A search of crystals of three elements for a prescribed volume per atom

Among 8 crystals of three elements, one is sought whose volume per atom equals 19.625 Å³ to within 0.900 Å³. Candidates are calculated in turn with PBEsol, using CP2K 2026.2. Known in advance for all candidates is the mean atomic mass, as listed here:

```
candidate           mean atomic mass (u)
ZrNi2Sb (P6_3/mmc)                    83
In6SbAs5 (Cm)                         99
In2SbAs (R3m)                        107
VW2Si6 (C2/m)                         65
MgZnO2 (R-3m)                         30
TaRu3O8 (Cmmm)                        51
InNiCu2 (P4/mmm)                      75
Rb6Br5Cl (C2/m)                       79
```

Earlier results for crystals of three elements show that those with a higher mean atomic mass mostly have a larger volume per atom. This guides the choice of candidates.

1. Starting with InNiCu2, one obtains a volume per atom of 13.281 Å³.
2. Since the value is too low, In6SbAs5 is calculated next, its mean atomic mass (99 u) being higher. The result is 29.959 Å³.
3. According to a linear estimate, a mean atomic mass of approximately 84 u should meet the target. The nearest of the remaining crystals is ZrNi2Sb, whose mean atomic mass is 83 u, and the calculation gives 15.848 Å³.

The search is concluded with a negative result. According to the results so far and the rule applied, the mean atomic mass of the sought crystal ought to lie in the interval from 83 u to 99 u. Every untried candidate lies outside it. The closest value recorded is 15.848 Å³, for ZrNi2Sb.